Using WC in SIESTA 5.4.2, I searched for the biaxial strain in the (0001) plane that gives NbMoCN (R3m) a density of 8.50 g/cm³, within 0.01 g/cm³. My calculations cover -3, -2, -1 and 0 % and nothing else.

The run at 0 % comes first and gives 8.33 g/cm³. The value so far is too low. Since stretching a crystal usually lowers its density, I moved to −1 %, which gave 8.41 g/cm³. From a straight line through the last two points, the target should lie at about −2.1 %. The closest setting I can use is −2 %, and it gives 8.50 g/cm³. With this, the search is done. The result is within the tolerance, and it took three runs.